The search covers 13 crystals with the Heusler structure, and ends when a candidate with a bulk modulus of 78 GPa, within 7 GPa, is found. Each PBEsol calculation is done in VASP.

Previously calculated values of the volume per atom are as follows for each candidate.

<table>
<tr><th>candidate</th><th>volume per atom (Å³)</th></tr>
<tr><td>TiTaCu2</td><td>14.290</td></tr>
<tr><td>LiCdAg2</td><td>16.912</td></tr>
<tr><td>ScInCu2</td><td>15.787</td></tr>
<tr><td>TmInAu2</td><td>20.340</td></tr>
<tr><td>LiAl2Ir</td><td>13.463</td></tr>
<tr><td>Lu2MgIn</td><td>23.957</td></tr>
<tr><td>Al2NiCu</td><td>12.246</td></tr>
<tr><td>Ba2AuP</td><td>28.900</td></tr>
<tr><td>ZrZnIr2</td><td>15.412</td></tr>
<tr><td>TaFe2W</td><td>13.521</td></tr>
<tr><td>ZrZnCu2</td><td>14.386</td></tr>
<tr><td>Li2InAg</td><td>16.310</td></tr>
<tr><td>TaGaCu2</td><td>13.678</td></tr>
</table>

Earlier results for crystals with the Heusler structure show that those with a larger volume per atom mostly have a lower bulk modulus, which guides the choice of candidate.

1. First, ScInCu2 is calculated: 111 GPa.
2. Too high, so LiCdAg2 is chosen next for its larger volume per atom of 16.912 Å³. Its result is 75 GPa.

LiCdAg2 meets the target with 75 GPa, after two runs.